Which of 8 crystals that contain titanium has a maximum zone-centre phonon frequency without LO shift of 354.9 cm⁻¹, to within 20.0 cm⁻¹? To answer this, the maximum zone-centre phonon frequency without LO shift is calculated candidate by candidate with PBE, using SIESTA 5.4.2. The starting point is the volume per atom of the candidates, taken from earlier calculations and given in the following table.

```
candidate           volume per atom (Å³)
Ba2HfTiO6 (Fm-3m)                   13.9
TiNbW2O8 (Pmmm)                     11.4
TiSiC2 (P6_3mc)                     12.0
Ti3Sn (Cu3Au type)                  18.2
TiSiC2 (R3m)                        12.0
HfTiN (Cmmm)                        14.0
TiAlIrRu (P4mm)                     14.3
TiSi (Cmmm)                         14.7
```

Among crystals that contain titanium, a larger volume per atom has in earlier results mostly gone together with a lower maximum zone-centre phonon frequency without LO shift. The search uses this to decide which candidate to try. We begin with TiNbW2O8, and the calculation gives 705.7 cm⁻¹. The result is above the target, so we continue with TiAlIrRu, a candidate with a larger volume per atom (14.3 Å³), and obtain 400.8 cm⁻¹. The straight line through the last two results hits the target near 14.7 Å³ in volume per atom. Of the crystals left, TiSi is nearest, with 14.7 Å³. It comes out at 362.6 cm⁻¹. This crystal thus meets the target within the tolerance, which concludes the search after three runs.